This search looks for the biaxial strain in its plane that gives Sb2Te2Se (single layer) a minimum direct gap of 0.92 eV, allowing 0.01 eV. All runs are done in FLEUR MaX-R8.1 with PW91. The structures used here come from a prior relaxation with PBEsol. Runs are possible only at the following settings: -3, -1.5, 0, +1.5 and +3 %.

The search starts at 0 %, which gives 0.88 eV.

The value is too low. With a single run the direction is unknown, so a second run follows at −3 %, giving 0.92 eV.

This is within the tolerance of the target, and the search stops after two runs.